## The density of crystals that contain oxygen compared with a target value

Which of 15 crystals that contain oxygen has a density of 6.79 g/cm³, within 0.10 g/cm³? The density is calculated with PBE+U in SIESTA 5.4.2, one candidate at a time.

The mean atomic mass of each candidate is already known and is listed in the table below.

```
candidate	mean atomic mass (u)
ScAlCu2O4 (C2/m)	33
SrCaTi2O6 (P4/mmm)	32
Zr2TiPb3O9 (P3m1)	66
Li2TaNbO6 (R3)	38
NbVO5 (Pmn2_1)	32
BaTiO3 (P4mm)	47
NaLi3VInO6 (P1)	25
SnO2 (P3_121)	50
Si2GeO6 (C2)	25
ZrSiO4 (F-43m)	31
CuScO2 (R-3m)	35
Ba2TiPbO6 (P4mm)	63
BaSrZr2O6 (Amm2)	50
NbVO5 (Cm)	32
Ag2O (Pn-3m)	77
```

Earlier data on crystals that contain oxygen show a tendency that helps here. Those with a higher mean atomic mass mostly also have a higher density, and the next candidate is chosen accordingly.

First calculated is BaSrZr2O6, and the result is 5.66 g/cm³.

Since the result lies below the target, we turn to a crystal with a higher mean atomic mass. This is Zr2TiPb3O9, at 66 u, and it gives 7.71 g/cm³.

The last two points, on a straight line, reach the target at a mean atomic mass near 59 u. The nearest candidate still untried is Ba2TiPbO6 (63 u), which gives 6.81 g/cm³.

The result for Ba2TiPbO6, 6.81 g/cm³, meets the target. In total the search needed three runs.